Among 16 crystals that contain iron, a crystal with a mean nearest-neighbour distance of 2.4762 Å (tolerance 0.0100 Å) is sought. Candidates are calculated one after the other with PET-OMAD-S using UPET.

Each candidate is listed with its mean atomic mass, which is known beforehand.

<table>
<tr><th>candidate</th><th>mean atomic mass (u)</th></tr>
<tr><td>HfFeSe (half-Heusler)</td><td>104.4</td></tr>
<tr><td>MnFe (P4/mmm)</td><td>55.4</td></tr>
<tr><td>Fe2Si3 (P-4c2)</td><td>39.2</td></tr>
<tr><td>BaFe2As2 (I4/mmm)</td><td>79.8</td></tr>
<tr><td>CaFe2As2 (I4/mmm)</td><td>60.3</td></tr>
<tr><td>NbFeAs (half-Heusler)</td><td>74.6</td></tr>
<tr><td>FeCoAs2 (Pmn2_1)</td><td>66.2</td></tr>
<tr><td>Sc6FeSb2 (P-62m)</td><td>63.2</td></tr>
<tr><td>VInFe2 (Heusler)</td><td>69.4</td></tr>
<tr><td>Zr3Fe4Sb2 (P-62m)</td><td>82.3</td></tr>
<tr><td>Nb2Fe2SbAs (P-4m2)</td><td>82.4</td></tr>
<tr><td>FeSe2 (Pa-3)</td><td>71.3</td></tr>
<tr><td>FeSeS (Pmn2_1)</td><td>55.6</td></tr>
<tr><td>ZrFe2Si2 (I4/mmm)</td><td>51.8</td></tr>
<tr><td>SrFe2As2 (I4/mmm)</td><td>69.8</td></tr>
<tr><td>Ga3Fe (P4_2/mnm)</td><td>66.3</td></tr>
</table>

For crystals that contain iron, a larger mean nearest-neighbour distance has mostly been found together with a higher mean atomic mass in earlier results, and candidates are chosen on this basis.

1. For Ga3Fe, the first candidate, a mean nearest-neighbour distance of 2.3465 Å is calculated.
2. Since the result is too low, a higher mean atomic mass is required. The candidate Zr3Fe4Sb2 (82.3 u) gives 2.4671 Å.

The crystal looked for is thus identified, its result matching the target of 2.4762 Å.